We search among 10 crystals that contain oxygen for one with a density of 5.87 g/cm³ within 0.20 g/cm³, computing one candidate at a time with WC in GPAW.

The following table gives the known mean atomic mass of each candidate:

| candidate | structure | mean atomic mass (u) |
|---|---|---|
| NaSiNO | R3m | 20.27 |
| ZnO | zinc blende | 40.69 |
| K4Br2O | I4/mmm | 47.46 |
| BaGe2PbO6 | Fm-3m | 58.58 |
| ScTaO4 | Cmmm | 48.32 |
| Al2CO | I-42d | 20.49 |
| ScGaIn2O6 | R3 | 44.03 |
| ScBO3 | R-3c | 20.75 |
| TiO2 | rutile | 26.62 |
| LiCoO2 | R-3m | 24.47 |

For crystals that contain oxygen, earlier results link a higher mean atomic mass with a higher density in most cases. The next choice relies on this.

1. We begin with LiCoO2 and find 5.04 g/cm³.
2. This is too low, so we take a crystal with a higher mean atomic mass next: TiO2, whose mean atomic mass is 26.62 u. It gives 4.25 g/cm³.
3. The result for TiO2 moves away from the target, against the rule of thumb. The mean atomic mass is not all that counts. We continue the search. Since the result is too low, we go to a higher mean atomic mass: ZnO, at 40.69 u, gives 5.75 g/cm³.

With its value inside the tolerance around the target of 5.87 g/cm³, this crystal completes the search after three runs.